Which of 12 films with (010) faces has an ionisation energy of 2.640 eV, within 0.090 eV? The ionisation energy is calculated one candidate at a time with PBE in VASP 6.6.1. All structures had first been relaxed using PBEsol.

Earlier calculations give the band gap for each candidate. These values are listed below.

| candidate | crystal structure | film | band gap (eV) |
|---|---|---|---|
| ZnCd2SeS2(010) | Imm2 | 18.2 Å | 1.38 |
| Si6Sb2N4O3(010) | – | 8 Å, Sb at the surface | 1.40 |
| HfTiO4(010) | P2_12_12 | 7.6 Å | 2.62 |
| ZnCd3HgTe5(010) | Cm | 9.1 Å | 1.32 |
| NaLiS2(010) | C2/m | 4.6 Å | 1.90 |
| GeSnO4(010) | Cmmm | 13.1 Å | 1.00 |
| MgGeN2(010) | Pna2_1 | 6.6 Å | 2.04 |
| Sr2Si(010) | Pnma | 10.2 Å | 0.17 |
| ZrHfO4(010) | – | 7 Å, O at the surface | 3.54 |
| ScGe2SbTe5(010) | Cm | 11.9 Å | 0.81 |
| SnPb4Se5(010) | R-3m | 8.6 Å | 0.82 |
| LiAuTe4(010) | P2/c | 8.8 Å | 0.67 |

For films with (010) faces, a larger band gap mostly goes with a higher ionisation energy. The choice of candidate follows this.

1. First candidate: MgGeN2(010). Result: 5.403 eV.
2. The value is above the target, so we pick a smaller band gap. LiAuTe4(010) has 0.67 eV and gives 4.242 eV.
3. To bring the value down, a crystal with a smaller band gap is chosen. This is Sr2Si(010) (0.17 eV), which gives 2.620 eV.

This crystal matches the target. No further candidates are needed.